For TiCl2F2 (Cmmm), we look for the share of Cl replaced by Br that brings the density to 2.265 g/cm³, within 0.050 g/cm³. The runs are done with r2SCAN+D3(BJ)-ATM in the unnamed plane-wave code. Runs can only be done at 0, 33.3, 66.7, 83.3 and 100 %. Nothing in between is available.

A first run at 66.7 % gives a value of 3.008 g/cm³. With the value too high and no trend from one run, the next calculation at 83.3 % gives 3.178 g/cm³.

Wrong direction: the next setting is 33.3 %, on the opposite side, and it yields 2.655 g/cm³. The target is still ahead in the same direction. At 0 %, the result is 2.292 g/cm³. The target of 2.265 g/cm³ is met within the tolerance, and the search finishes after four runs.